For NiAu3 (Cu3Au type), we look for the pressure that brings the Fermi velocity to 5.13 ×10⁵ m/s, within 0.02 ×10⁵ m/s. Each setting is calculated with PBE, using CP2K. Only the following settings can be run: 0, 2, 4, 6 and 8 GPa.

The first run, at 0 GPa, gives 4.66 ×10⁵ m/s.
Next run: 4 GPa, which gives 4.90 ×10⁵ m/s. It was chosen because the first run used a setting at one end of the range and gave too low a value, so all remaining candidates lie on one side.
From the last two results, a straight line meets the target at roughly 7.8 GPa. The run at 8 GPa, the closest available, gives 5.12 ×10⁵ m/s.
This is within the tolerance, so the search stops here.